At which biaxial strain in the (001) plane would the band gap of Si2GeO6 (C2) come to 4.016 eV, within 0.004 eV? This was determined by vdW-DF2 calculations in SIESTA. Runs were possible only at the following settings: -3, -2, -1 and 0 %.

Starting at 0 %, the calculated value was 3.976 eV.

A value that was too low came from the first run, which had used the setting at the end of the range. The search therefore continued with −2 % on the only side left, and this run gave 4.052 eV.

The last two runs, joined by a straight line, pointed to about −1.1 %. At −1 %, the closest available setting, the result was 4.015 eV.

This value was accepted as within the tolerance, which ended the search.